## Search over biaxial strain in the (0001) plane for a chosen density in ZrSe2 (CdI2 type)

The question is which biaxial strain in the (0001) plane gives ZrSe2 (CdI2 type) a density of 5.52 g/cm³, within 0.01 g/cm³. It is answered by calculations with PBE+D3(BJ), carried out in VASP. Calculations are available only at the following settings: -1.5, -0.75, 0, +0.75 and +1.5 %.

A first calculation at -0.75 % gives 5.73 g/cm³. Because stretching a crystal usually lowers its density, a value that is too high points the search towards +0.75 %, where the result is 5.59 g/cm³. The last two runs, joined by a straight line, point to about +1.50 %. The nearest setting that can be used is +1.5 %, giving 5.53 g/cm³. That is within the tolerance: +1.5 % gives 5.53 g/cm³, and three runs were needed in all.